Which of 12 crystals that contain tin has a volume per atom of 32.2 Å³, within 1.0 Å³? To answer this, PBE calculations in VASP 6.6.1 were run for one candidate at a time.

The table below gives the known mean atomic mass of every candidate.

| candidate | structure | mean atomic mass (u) |
|---|---|---|
| La2SnPbO6 | I4/m | 70.0 |
| Rb2SnO2 | P2_12_12_1 | 64.3 |
| SnH2 | fluorite | 40.2 |
| HoV4FeSn7 | Imm2 | 96.6 |
| MnInNiSn | F-43m | 86.8 |
| ZnSnTe2 | P6_3mc | 109.8 |
| SrLiLaSn3O9 | P3m1 | 48.9 |
| Hf3SnO8 | P-4m2 | 65.2 |
| LiCuSn2 | P-3m1 | 77.0 |
| Mg3Sn3Se2S4 | P2/c | 59.6 |
| Ba4CdHgSn2 | R-3m | 137.5 |
| ErFeSn4 | Pmma | 116.3 |

For crystals that contain tin, earlier results indicated that the volume per atom was mostly larger when the mean atomic mass was higher. Candidates were picked on that basis. The search began with Hf3SnO8, which gave 11.4 Å³. Below target, so the search moved to a higher mean atomic mass: Ba4CdHgSn2 (137.5 u) gave 38.6 Å³. From the last two points, a straight line gave about 120.5 u for the mean atomic mass at the target. ErFeSn4, with 116.3 u, was nearest among those left and gave 24.0 Å³. The search ended without a match. Based on the results so far and the rule that guided the search, the wanted crystal was expected to have a mean atomic mass between 116.3 u and 137.5 u, but no untried candidate fell in that range. The closest result was that of Ba4CdHgSn2, at 38.6 Å³.